This brief records a search among 14 crystals of three elements for a transverse speed of sound of 3.6 km/s (tolerance 0.1 km/s). Each candidate is calculated in turn with UPET at the PET-OMAD-S level. Values of the mean nearest-neighbour distance, known from earlier calculations, are listed for all candidates below.

```
candidate  structure  mean nearest-neighbour distance (Å)
KInTe2        I4/mcm                                3.028
BiAsO4        I4_1/a                                1.852
In7As2P5          C2                                2.558
TiAl3N4        Pm-3m                                2.049
CaPdTe        I4_1md                                2.798
NaInO2          R-3m                                2.267
Na2CdPb        F-43m                                3.181
Sc3ZrRu4       Im-3m                                2.751
CuPtMo6         Pm-3                                2.477
Ta5NbN6          P-6                                2.079
ZnCd2Te3        P3m1                                2.722
Ca2GaIn         Amm2                                3.013
BaPbF4        P4/mmm                                2.587
Ga2BiP         I-42d                                2.460
```

Among crystals of three elements, a larger mean nearest-neighbour distance has in earlier results mostly gone together with a lower transverse speed of sound. The search makes use of this tendency.

1. The search starts with Ca2GaIn, and the result is 2.4 km/s.
2. Being too low, the last result points to a smaller mean nearest-neighbour distance. Sc3ZrRu4, with 2.751 Å, is calculated next and gives 2.7 km/s.
3. A linear estimate places the target at a mean nearest-neighbour distance of about 1.965 Å. The closest remaining choice, TiAl3N4 with 2.049 Å, returns 7.1 km/s.
4. On a linear estimate from the last two results, a mean nearest-neighbour distance of roughly 2.607 Å is required. The nearest remaining candidate is BaPbF4, at 2.587 Å, which yields 1.7 km/s.
5. The straight line through the two most recent results reaches the target near a mean nearest-neighbour distance of 2.398 Å. Ga2BiP, with 2.460 Å, is the closest candidate left. Its result is 2.2 km/s.
6. A straight line through the last two results puts the target at a mean nearest-neighbour distance of about 2.104 Å. Of the remaining candidates, Ta5NbN6 comes closest (2.079 Å), and it gives 3.6 km/s.

This is the crystal that was sought, and the search ends here.